My aim in this section is to find the strain along [11-20] under uniaxial stress at which Si5Ge (P3m1) attains a transverse strain of -0.24 %, to within 0.04 %. The calculations were done with r2SCAN, using VASP 6.6.1. The available data are limited to the settings -2.4, -1.2, +1.2 and +2.4 %.

I started the search at +2.4 %, where the value comes out as -0.42 %. The value so far is too low. Since a crystal that is stretched in one direction usually shrinks across it, I move to -1.2 %, which gives 0.21 %. A straight line through the last two runs reaches the target at about +1.4 %. The nearest available setting is +1.2 %, and there I obtain -0.21 %. The result falls within the tolerance, and three runs were enough to reach it.